At which share of Br replaced by Cl does CsPbBr3 (cubic perovskite) reach a formation energy of -1.706 eV/atom, to within 0.010 eV/atom? This is settled by PET-OMat-S+D3(BJ) calculations run in UPET 0.3.1. Runs can be done at 0, 33.3, 66.7 and 100 % only.

A first run is made at 33.3 % and gives -1.620 eV/atom. The value lies above the target. Since one run cannot tell which direction helps, a second is made at 66.7 %, with -1.701 eV/atom. Close enough to -1.706 eV/atom. Done after two runs.